# WP (Pnma): pressure for a specified mean nearest-neighbour distance

Task: find the pressure at which the mean nearest-neighbour distance of WP (Pnma) reaches 2.4486 Å, within 0.0010 Å. Calculations with PBE in the unnamed code answer this. The answer must come from runs at 0, 3, 6 and 12 GPa, since these are the only settings that can be computed.

Starting at 0 GPa gives 2.4737 Å. The value is too high. Since pressure usually brings the atoms closer together, the next run uses 3 GPa, which gives 2.4673 Å.

A linear estimate from the last two runs puts the target at about 11.8 GPa. The run at 12 GPa, the closest setting, gives 2.4484 Å. That meets the target within the tolerance. The search stops here after three runs.